Question: at which strain along [1-100] under uniaxial stress does the transverse strain of CuAuSn2 (P-3m1) reach -0.29 %, within 0.06 %? We answer this with PET-OMAD-S calculations in UPET 0.3.1. Only the settings -1.5, -0.75, +0.75 and +1.5 % are available for runs.

The first run, at -1.5 %, gives 0.56 %.

The last result is too high. The relevant physics is that a crystal that is stretched in one direction usually shrinks across it. +0.75 % lies on the side this suggests. Its result is -0.28 %. That is within the tolerance of the target. The search ends here.